### Matching a wanted band gap within crystals that contain rubidium

Task: among 11 crystals that contain rubidium, find one whose band gap is 7.240 eV, within 0.200 eV. Candidates are computed one after another. We use PBE0@PBE in GPAW 26.7.0. The crystal structures were relaxed beforehand with PBEsol.

Below, each candidate appears with its known mean atomic mass.

| candidate | structure | mean atomic mass (u) |
|---|---|---|
| Rb2PdC2 | P-3m1 | 60.3 |
| RbYCdAs2 | Cmc2_1 | 87.3 |
| RbMgF3 | P6_3/mmc | 33.4 |
| CsRbBa2Cl6 | P4/mmm | 70.6 |
| CsRbPbCl6 | F-43m | 70.9 |
| RbInTe2 | I4/mcm | 113.9 |
| Rb2TeI3Cl3 | R3m | 87.3 |
| RbClO4 | Cmcm | 30.8 |
| Rb2K3Cl5 | C2/m | 46.5 |
| RbNbO3 | Amm2 | 45.3 |
| Rb2HgF4 | I4/mmm | 63.9 |

For crystals that contain rubidium, mean atomic masses and band gaps mostly move in opposite directions in earlier results. So a higher mean atomic mass points to a smaller band gap. The choice follows this rule. The first calculation is for RbInTe2. It yields 2.449 eV. This is too low. So a crystal with a lower mean atomic mass comes next. That is CsRbBa2Cl6, with a mean atomic mass of 70.6 u. It gives 6.615 eV. Draw a straight line through the last two points. It meets the target near a mean atomic mass of 64.1 u. Rb2HgF4 is closest, at 63.9 u, and yields 4.490 eV. Rb2HgF4 did not behave as expected. Its value moved away from the target. The mean atomic mass alone does not decide the result. We continue. A crystal with a lower mean atomic mass was required, since the result was too low. For RbMgF3, with 33.4 u, the calculation yielded 10.055 eV. The last two results define a straight line. It reaches the target at a mean atomic mass of roughly 48.8 u. The nearest candidate left is Rb2K3Cl5, at 46.5 u, which gives 7.245 eV. This crystal is the one we were looking for. The search ends.